# Matching a target Young's modulus within crystals that contain barium

Which of 9 crystals that contain barium has a Young's modulus of 171 GPa, within 5 GPa? You calculate the Young's modulus for one candidate at a time with PBE in the unnamed plane-wave code. Previous calculations supply the volume per atom of all candidates, listed below.

```
candidate          structure  volume per atom (Å³)
BaSc4Si3              P4/mmm                 23.84
BaLaCu2O6             P4/mmm                 12.12
Ba2AuPtAs2             P-6m2                 27.32
BaS2                    C2/c                 29.96
BaNbSbO6                P312                 16.22
Ba2SbPO6               Fm-3m                 13.52
Ba2ZrNbO6             P4/mmm                 14.56
BaPbO3      cubic perovskite                 16.47
BaSnSO2               P4/mmm                 18.50
```

We pick candidates with a simple rule that holds for crystals that contain barium: a larger volume per atom usually comes with a lower Young's modulus.

The first candidate is BaSc4Si3, and its Young's modulus comes out as 93 GPa. The result lies below the target. You move to a smaller volume per atom and pick BaNbSbO6 (16.22 Å³), which yields 90 GPa. The rule of thumb fails for BaNbSbO6, whose result lies further from the target. Other factors besides the volume per atom matter, and the search continues. To raise the value, you take BaLaCu2O6, with a smaller volume per atom (12.12 Å³), and obtain 188 GPa. Joining the last two results by a straight line, you expect the target at a volume per atom of about 12.83 Å³. You pick Ba2SbPO6, at 13.52 Å³, and get 172 GPa. The value is close enough to 171 GPa, so this crystal is the answer.